I want to find which of the 16 crystals that contain silicon reaches a minimum direct gap of 1.50 eV, within 0.10 eV. To answer this I calculate one candidate at a time with HSE06 in VASP 6.6.1. I did not relax the structures in this step. They had been relaxed with PBE+D3(BJ) beforehand. The mean atomic mass is already known for every candidate and is listed below.

| candidate | structure | mean atomic mass (u) |
|---|---|---|
| SiS2 | Ibam | 30.74 |
| Hg2SiO4 | Fddd | 70.47 |
| ZnSiN2 | R3m | 30.37 |
| GeSiC2 | P-6m2 | 31.18 |
| SiS2 | P4_2/nmc | 30.74 |
| SiS2 | I-42d | 30.74 |
| SiSn3Se8 | P-3m1 | 84.67 |
| Mg2SiSe6S | R3 | 58.26 |
| SiSn3S8 | P-3m1 | 53.39 |
| SiPbN2 | P3m1 | 65.82 |
| Ga2SiTe | P3m1 | 73.78 |
| SiGeN2 | P3m1 | 32.18 |
| SiSe2 | CdI2 type | 62.01 |
| SiSn3Se6S2 | P-3m1 | 76.85 |
| SiSeS | P3m1 | 46.37 |
| SiSe2 | Ibam | 62.01 |

Earlier results for crystals that contain silicon show that those with a higher mean atomic mass mostly have a smaller minimum direct gap. This relation guides the choice among the candidates.

For SiSn3Se8, the first candidate, I get 1.35 eV. The value lies below the target, which points to a lower mean atomic mass. The next candidate is SiSn3Se6S2, with 76.85 u, and it yields 1.43 eV. This crystal meets the criterion, so I stopped after two runs.